Candidates among crystals of space group Pm-3m for a required transverse speed of sound

Calculations with PBE in GPAW were performed for one candidate at a time, in order to identify among 9 crystals of space group Pm-3m one whose transverse speed of sound is 1.75 km/s, within 0.09 km/s. Values of the mean nearest-neighbour distance, obtained in earlier calculations, are available for all candidates and are listed below.

```
candidate,mean nearest-neighbour distance (Å)
Fe3SnC,2.08
Sc3GaSi,2.69
Ge4Te3S,2.94
K3NaH4,2.75
Sc3GaC,2.42
SrPb3Te4,3.30
Sc3GaGe,2.72
Mg3ZnSe4,2.74
Ba3PbTe4,3.49
```

Earlier results for crystals of space group Pm-3m show that those with a larger mean nearest-neighbour distance mostly have a lower transverse speed of sound. This relation was used to guide the choice of candidates.

First, Ge4Te3S was calculated, yielding a transverse speed of sound of 2.71 km/s. A crystal with a larger mean nearest-neighbour distance was needed after this high value, and SrPb3Te4, at 3.30 Å, was calculated, giving 1.72 km/s. With this, the sought crystal was found after two runs in total.